The aim is to find the biaxial strain in the (100) plane at which the volume per atom of AlIn4P5 (Imm2) equals 24.4 Å³ to within 0.1 Å³. I use PET-OMat-S calculations carried out with UPET 0.3.1. Calculations were feasible at -2.4, -1.6, -0.8 and 0 % and at no other setting.

My first run, at 0 %, gives 25.2 Å³. At this point my result was too high. It is known that stretching a crystal usually gives it more volume, so the next setting I chose was −0.8 %, and it yielded 24.9 Å³. The last two runs, joined by a straight line, put the target at roughly −2.13 %. At −2.4 %, the nearest available setting, I find 24.4 Å³. The result agrees with 24.4 Å³ within the tolerance, which concluded the search. In total I made three runs.

All calculations described above appear in the following table, in the order they were made.

| strain (%) | volume per atom (Å³) |
|---|---|
| 0 | 25.2 |
| −0.8 | 24.9 |
| −2.4 | 24.4 |